The search concerns TaVSe5 (I4mm): which pressure gives a density of states near the Fermi level of 0.611 states/eV per atom, within 0.004 states/eV per atom? It is carried out with PBEsol in the unnamed code. Calculations are possible at 0, 1.5, 3, 4.5 and 6 GPa and at no other setting.

The first run is made at 0 GPa. Result: 0.664 states/eV per atom. An extreme setting was used first and produced a result above the target. Only one side of the range is left to search. 1.5 GPa gave 0.639 states/eV per atom.

A linear estimate from the last two runs puts the target near 3.2 GPa. The closest setting available is 3 GPa, which gives 0.619 states/eV per atom. The direction was right, the step too short. The next run, at 4.5 GPa, gives 0.610 states/eV per atom. This is close enough to the target. The search was completed in four runs.